The question is which of 11 crystals of space group Pm has an estimated Vickers hardness of 12.5 GPa, within 0.3 GPa. We calculate the estimated Vickers hardness one candidate at a time with PBEsol in VASP 6.6.1.

The volume per atom for each candidate is already known from earlier calculations:

| candidate | volume per atom (Å³) |
|---|---|
| Al2GaInSb3As | 28.807 |
| Si4GeSnN8 | 11.616 |
| Al3GaSb2AsP | 25.094 |
| Si7SnC8 | 10.979 |
| Al4AsP3 | 21.046 |
| AlGa2InSb3P | 27.895 |
| Al3InP4 | 21.578 |
| GaInAsP | 23.902 |
| Al4As3P | 22.272 |
| Al2GaBP2N2 | 13.211 |
| Al2GaInSb2As2 | 27.117 |

Among crystals of space group Pm, those with a larger volume per atom mostly have a lower estimated Vickers hardness, judging by earlier results. That shapes which candidate we try.

1. Starting with AlGa2InSb3P, we get an estimated Vickers hardness of 4.1 GPa.
2. Too low. Next is Al4AsP3, whose volume per atom is smaller at 21.046 Å³, and it gives 6.4 GPa.
3. Since the value is too low, we try Al2GaBP2N2, which has a smaller volume per atom of 13.211 Å³. Result: 11.0 GPa.
4. The result is below target, so a smaller volume per atom is called for. Si4GeSnN8 has 11.616 Å³ and comes out at 12.4 GPa.

That matches the target of 12.5 GPa, and the search ends with this crystal.